# Looking through films that contain cobalt for the density of states near the Fermi level we are after

We have 13 films that contain cobalt. We want one with a density of states near the Fermi level of 0.840 states/eV per atom, give or take 0.020 states/eV per atom. Each candidate is calculated separately with r2SCAN in the unnamed code.

Here is the mean nearest-neighbour distance of each candidate. We know these from earlier calculations.

| candidate | crystal structure | film | mean nearest-neighbour distance (Å) |
|---|---|---|---|
| CoRe3(10-10) | – | 9 Å, Re at the surface | 2.59 |
| Ti8Co2O5(10-11) | – | 11 Å, Co at the surface | 2.05 |
| AlCoAg(100) | I4mm | 5.8 Å | 2.44 |
| Fe3Co5Pt2(110) | – | 10 Å, Pt at the surface | 2.41 |
| Fe6Co5Ni(010) | Cmmm | 5.9 Å | 2.42 |
| FeCo8Ni3(10-10) | P-31m | 3.7 Å | 2.32 |
| Zr3Co2PtB3C3(100) | – | 10 Å, Pt at the surface | 1.82 |
| CoCuSi2(010) | – | 11 Å, Cu at the surface | 2.28 |
| CoRe2Mo(10-10) | – | 9 Å, Mo at the surface | 2.60 |
| CoNiAs2(11-20) | P-3m1 | 3.6 Å | 2.30 |
| LiCo2CuSi4(010) | – | 11 Å, Li at the surface | 2.31 |
| CoNiGe2(010) | Pmn2_1 | 5.3 Å | 2.34 |
| Co2CuAgSi4(010) | – | 11 Å, Ag at the surface | 2.30 |

Among films that contain cobalt, earlier results link the two properties. A larger mean nearest-neighbour distance mostly comes with a higher density of states near the Fermi level. That guides the next choice. The first candidate is CoCuSi2(010). Its density of states near the Fermi level comes out at 0.469 states/eV per atom. We fell short. So we pick CoRe3(10-10), which has a larger mean nearest-neighbour distance of 2.59 Å. The result is 0.837 states/eV per atom. This is close enough to 0.840 states/eV per atom. So this crystal is the one we wanted.